Tuning the volume per atom of Pd2As (Cmc2_1) through the biaxial strain in the (001) plane

Calculations with PBEsol in VASP 6.6.1 locate the biaxial strain in the (001) plane at which the volume per atom of Pd2As (Cmc2_1) comes to 14.73 Å³, accepting a deviation of 0.02 Å³. We compute this quantity only at -3.6, -2.4, -1.2 and 0 %.

We start at -2.4 % and obtain 14.84 Å³. With the current value too high, we turn to -3.6 %, because stretching a crystal usually gives it more volume. This run yields 14.74 Å³. The result meets the tolerance, and no further runs are needed.